Here we search for the biaxial strain in the (100) plane that gives FeNi2Pt (Pmma) a volume per atom of 11.46 Å³, to within 0.03 Å³. The calculations are done with EAM, using LAMMPS. Only the following settings are open to us for calculations: -1.5, 0, +1.5 and +3 %. Any answer must come from one of these.

As a starting point we choose 0 %, and the calculation gives 11.65 Å³. At this point the result is too high. Here a basic fact helps us: stretching a crystal usually gives it more volume. Following it, we choose −1.5 % for the next run and obtain 11.48 Å³. We have reached 11.46 Å³ within the tolerance, and the search ends here.